This section searches 11 films with (10-10) faces for a density of states near the Fermi level of 1.299 states/eV per atom, with a tolerance of 0.040 states/eV per atom. The density of states near the Fermi level is calculated for each candidate in turn, with LDA in the unnamed code.

The following values of mean nearest-neighbour distance come from earlier calculations on the candidates.

| candidate | crystal structure | film | mean nearest-neighbour distance (Å) |
|---|---|---|---|
| WMo2(10-10) | CdI2 type | 3.8 Å | 2.4227 |
| Ta3Nb2N5(10-10) | – | 7 Å, Nb at the surface | 2.0619 |
| TaGeC2(10-10) | P6_3mc | 11.3 Å | 1.9693 |
| Ti4Ta(10-10) | – | 13 Å, Ta at the surface | 2.6632 |
| Ti4Al(10-10) | – | 13 Å, Al at the surface | 2.6465 |
| Pd2Si(10-10) | P-62m | 22.2 Å | 2.4118 |
| CoRe2W(10-10) | – | 9 Å, W at the surface | 2.5773 |
| TiFe2(10-10) | P6_3/mmc | 7.9 Å | 2.3733 |
| BaMg2(10-10) | P6_3/mmc | 16.8 Å | 3.2700 |
| TaN(10-10) | P-62m | 11.9 Å | 2.0607 |
| Cd3NiO4(10-10) | – | 12 Å, Ni at the surface | 2.0206 |

For films with (10-10) faces, earlier results suggest that the density of states near the Fermi level is mostly higher where the mean nearest-neighbour distance is larger. The choice of candidates follows this trend.

First, Ta3Nb2N5(10-10) is calculated. Its density of states near the Fermi level is 0.424 states/eV per atom. Since the value is too low, the search turns to a larger mean nearest-neighbour distance, choosing Ti4Ta(10-10) (2.6632 Å). It gives 1.373 states/eV per atom. A straight line through the last two results puts the target at a mean nearest-neighbour distance of about 2.6163 Å. Among the crystals left, Ti4Al(10-10) comes nearest, at 2.6465 Å, and gives 1.008 states/eV per atom. The search ended without a match. Judging by the results so far and the rule that guided the search, the wanted crystal should have a mean nearest-neighbour distance between 2.6465 Å and 2.6632 Å, but none of the untried candidates falls in that range. The closest result was that of Ti4Ta(10-10), at 1.373 states/eV per atom.